## Locating a prescribed minimum direct gap within films with (001) faces

This search runs through 14 films with (001) faces one at a time, calculating the minimum direct gap with r2SCAN in the unnamed code, until one gives 3.5 eV within 0.2 eV.

From earlier calculations, the mean nearest-neighbour distance is known for each candidate. The values are:

| candidate | crystal structure | film | mean nearest-neighbour distance (Å) |
|---|---|---|---|
| NbGaO4(001) | P2/c | 4.9 Å | 1.855 |
| TaInSe2S2(001) | P2_1/c | 6.3 Å | 2.413 |
| Ag2CO3(001) | P2_1/m | 14.8 Å | 1.576 |
| Al2Ga2GeO8(001) | C2/m | 22.9 Å | 1.825 |
| CdO(001) | P4_2/mnm | 5.4 Å | 2.141 |
| MgSiO3(001) | C2/m | 22.2 Å | 1.691 |
| Li2SO4(001) | P2_1/c | 7.9 Å | 1.595 |
| ZrSeO(001) | P2_13 | 11.6 Å | 2.227 |
| TaGaO4(001) | P2/c | 7.4 Å | 1.895 |
| HfGeO4(001) | I4_1/a | 8.0 Å | 1.827 |
| TiO2(001) | rutile | 5.8 Å | 1.789 |
| Sr3SiO(001) | Pnma | 14.1 Å | 2.645 |
| MgTe(001) | rock salt | 17.9 Å | 2.902 |
| BaO2(001) | I4/mmm | 10.3 Å | 1.879 |

The search is guided by earlier results for films with (001) faces, in which a larger mean nearest-neighbour distance mostly came with a smaller minimum direct gap.

1. The search starts with Li2SO4(001), which gives 6.6 eV.
2. The value is too high. The candidate TaInSe2S2(001) has a larger mean nearest-neighbour distance, 2.413 Å, and its result is 1.2 eV.
3. Linear estimate from the last two results: a mean nearest-neighbour distance of about 2.065 Å. The closest remaining candidate is CdO(001), at 2.141 Å. Result: 0.7 eV.
4. Contrary to the rule of thumb, CdO(001) lies further from the target. Factors other than the mean nearest-neighbour distance play a part. The search goes on. Since the value is below the target, the search moves to a smaller mean nearest-neighbour distance. MgSiO3(001), at 1.691 Å, yields 3.5 eV.

This matches 3.5 eV within the tolerance. The search ends here.